### Screening of films that contain magnesium for a given ionisation energy

Which of 10 films that contain magnesium has an ionisation energy of 6.08 eV, within 0.07 eV? Candidates are run in turn with PBEsol in Quantum ESPRESSO. The candidates and their band gaps, as obtained in earlier calculations, are listed here.

\begin{tabular}{lrrr}
\hline
candidate & crystal structure & film & band gap (eV) \\
\hline
Mg2ZnHgSe4(010) & Cm & 4.2 Å & 2.324 \\
Mg3ZnS4(11-20) & R-3m & 5.5 Å & 0.368 \\
MgGeN2(010) & Pna2\_1 & 9.9 Å & 2.169 \\
Mg5TeS4(11-20) & R-3m & 3.8 Å & 1.827 \\
Mg5Zn3Sn2O10(11-20) & – & 8 Å, Sn at the surface & 2.425 \\
MgTiIn2N4(11-20) & P-6m2 & 3.5 Å & 0.677 \\
MgZnCd2O4(11-20) & P3m1 & 8.5 Å & 0.821 \\
Mg2Sn(111) & antifluorite & 3.9 Å & 0.374 \\
MgHg2SeS2(11-20) & P3m1 & 4.2 Å & 2.278 \\
MgSiO3(001) & C2/m & 16.5 Å & 2.821 \\
\hline
\end{tabular}

Among films that contain magnesium, a larger band gap has mostly gone with a higher ionisation energy in earlier results, and the search uses this to choose the next candidate.

Run 1: MgHg2SeS2(11-20), 5.96 eV.

The result is too low. Mg5Zn3Sn2O10(11-20), with a larger band gap (2.425 eV), follows and gives 5.12 eV.

The value for Mg5Zn3Sn2O10(11-20) went the wrong way, which shows that band gap is not all that counts. The search proceeds. Since the result is below target, MgSiO3(001) is chosen for its larger band gap of 2.821 eV. It gives 6.10 eV.

The value agrees with 6.08 eV within tolerance, which identifies this crystal as the one being searched for.